**Finding the strain along [001] under uniaxial stress that gives PbS (rock salt) the wanted volume per atom**

To find at which strain along [001] under uniaxial stress the volume per atom of PbS (rock salt) comes to 25.084 Å³, within 0.030 Å³, we ran calculations with LDA in VASP. Calculations can be run only at the following settings: -1.5, -0.75, 0, +0.75 and +1.5 %.

The first run, at +0.75 %, gives 25.236 Å³. The value so far is too high. Since stretching a crystal usually gives it more volume, the next run moves to 0 %, which gives 25.081 Å³.

This meets the tolerance, and no further runs are needed. By interpolation between the runs, the setting for exactly 25.084 Å³ is about +0.015 %.